The search looks among 12 crystals that contain lithium for one with a Young's modulus of 59.76 GPa ± 4.00 GPa. Candidates are calculated one by one with MACE-MPA-0 in MACE. For each candidate, the volume per atom is known from earlier calculations:

| candidate | volume per atom (Å³) |
|---|---|
| LiMgH2 (P4/mmm) | 11.68 |
| KNaLi6Pb2O8 (P1) | 12.58 |
| LiMg2Zn (Heusler) | 18.02 |
| LiMgPtSn (F-43m) | 17.08 |
| LiCuSn (P6_3/mmc) | 17.19 |
| Li3GaIn2O6 (C2/m) | 10.65 |
| LiInTe2 (Fd-3m) | 27.54 |
| LiLu4AlTe8 (F-43m) | 33.14 |
| LiY3Se2S3 (P-62m) | 35.79 |
| CaLi4ZnSn2 (R-3m) | 19.95 |
| Li6I3N (P-3m1) | 20.39 |
| Li2PtOsO6 (R-3) | 10.28 |

Within crystals that contain lithium, earlier results link a larger volume per atom to a lower Young's modulus in most cases. Candidates are chosen with this in mind.

1. Candidate 1, Li3GaIn2O6, yields 128.69 GPa.
2. To bring the value down, Li6I3N is chosen for its larger volume per atom of 20.39 Å³. It yields 42.49 GPa.
3. A linear estimate from the last two results points to a volume per atom near 18.44 Å³. The closest remaining candidate is LiMg2Zn, at 18.02 Å³, with 57.08 GPa.

This value matches the target of 59.76 GPa within the tolerance, so the search ends with this crystal.